Search over the strain along [0001] under uniaxial stress for a target band gap of Zn4SeS3 (P3m1)

The aim was to find the strain along [0001] under uniaxial stress at which the band gap of Zn4SeS3 (P3m1) reached 1.660 eV within 0.010 eV. This was determined from LDA calculations in VASP 6.6.1. The grid of settings comprised -1, 0, +1 and +2 % only.

The initial setting was 0 %, giving 1.592 eV.
A second run was needed to determine the direction, because the value was too low. At -1 % it gave 1.656 eV.
This agreed with the target of 1.660 eV within the tolerance, and no more runs were needed after two runs.